Calculations with PBE+D3(BJ) in VASP are used to search 12 crystals that contain aluminium for one whose band gap comes to 4.53 eV, allowing a deviation of 0.20 eV, with one candidate calculated at a time. The calculations start from crystal structures that had already been relaxed with PBE.

Already known for each candidate is the mean atomic mass, which the following table lists.

| candidate | structure | mean atomic mass (u) |
|---|---|---|
| Al4AsPTe3 | P-6m2 | 66.3 |
| LiAlO2 | P4_12_12 | 16.5 |
| Al5As2P3 | R3m | 37.8 |
| AlBiO3 | R3c | 56.8 |
| LaLuAl2O6 | I-42m | 46.4 |
| Al3Ga2As3P2 | Imm2 | 50.7 |
| Al2Ga2SbAs3 | R3m | 67.5 |
| AlAs | wurtzite | 51.0 |
| AlN | zinc blende | 20.5 |
| Al4AsPS3 | P-6m2 | 34.4 |
| AlIn3As2P2 | Amm2 | 72.9 |
| AlInBAs2P | C222_1 | 55.6 |

Previous results for crystals that contain aluminium suggest an opposing trend: where the mean atomic mass is higher, the band gap is mostly smaller, and the search draws on this.

For the first candidate, Al3Ga2As3P2, the result is 1.36 eV.

The result is too low, so a candidate with a lower mean atomic mass is needed, and LiAlO2, at 16.5 u, gives 4.66 eV.

With this result, the crystal in question is identified as the one that was sought, after two runs in total.